**Search of chlorine-doped crystals for a crystal of given change in volume per atom**

Question: which of 10 chlorine-doped crystals reaches a change in volume per atom of 3.9 %, within 0.2 %? I compute candidates one by one using PBEsol in VASP.

I start from the distances to the site's neighbours of the candidates, which earlier calculations provide:

| candidate | crystal structure | defect | mean distance to neighbours (Å) |
|---|---|---|---|
| LiB3C3 | Amm2 | Cl-doped, cell of 28 atoms | 2.01 |
| ThN | rock salt | Cl-doped, cell of 32 atoms | 2.71 |
| SnO2 | P4_2/mnm | Cl-doped, cell of 24 atoms | 2.47 |
| Mn2CrO4 | C2/c | Cl-doped, cell of 28 atoms | 2.40 |
| In2TeC | R3m | Cl-doped, cell of 28 atoms | 2.89 |
| Ca3PbO | Pm-3m | Cl-doped, cell of 35 atoms | 2.65 |
| Cd3Hg3Se4S2 | P3m1 | Cl-doped, cell of 36 atoms | 2.87 |
| Zn2TeSe | P-4m2 | Cl-doped, cell of 32 atoms | 2.63 |
| SrLi2Nb2O7 | Cmcm | Cl-doped, cell of 24 atoms | 2.48 |
| NiS2 | Pa-3 | Cl-doped, cell of 24 atoms | 2.45 |

For chlorine-doped crystals, earlier results show distance to the site's neighbours and change in volume per atom mostly moving in opposite directions: a larger distance to the site's neighbours usually means a smaller change in volume per atom. I pick candidates accordingly.

The search begins with Cl-doped NiS2, with a change in volume per atom of 0.5 %.

Too low. I pick Cl-doped LiB3C3, with a smaller distance to the site's neighbours of 2.01 Å, and get 5.4 %.

Too high. I pick Cl-doped Mn2CrO4, with a larger distance to the site's neighbours of 2.40 Å, and get 4.0 %.

This is the crystal I was looking for, so the search ends here.